**Determination of the biaxial strain in the (001) plane at which CeIn5Rh (P4/mmm) attains a target density**

The biaxial strain in the (001) plane at which the density of CeIn5Rh (P4/mmm) reaches 8.420 g/cm³, within 0.020 g/cm³, was sought by calculations at the PBE level with VASP 6.6.1. Calculations can be performed only at the following settings: -3.6, -2.4, -1.2 and 0 %.

A first calculation was made at 0 %, yielding 8.067 g/cm³. So far the result is too low. It is known that stretching a crystal usually lowers its density. Accordingly, -2.4 % is chosen as the next setting, and 8.306 g/cm³ is obtained. Drawing a straight line through the last two points yields about -3.5 % for the target. The next run was therefore performed at -3.6 %, giving 8.427 g/cm³. With 8.427 g/cm³ at -3.6 %, the target of 8.420 g/cm³ is met. The search required three runs.